For ZrSe2 (CdI2 type), we look for the biaxial strain in the (0001) plane that brings the density to 5.634 g/cm³, allowing a tolerance of 0.010 g/cm³. Each run is a calculation with PBE+D3(BJ) in GPAW 26.7.0. The calculations are limited to a fixed set of settings, namely -1.5, -0.75, 0, +0.75 and +1.5 %, and no values in between are available.

A first run at 0 % yields 5.696 g/cm³. The value so far is too high. Since stretching a crystal usually lowers its density, the next setting should lie on the side this indicates, and so we take +1.5 %, which gives 5.562 g/cm³. A straight line through the last two runs reaches the target at about +0.69 %. The nearest available setting is +0.75 %, and it gives 5.627 g/cm³. That meets the tolerance, and we can stop after three runs.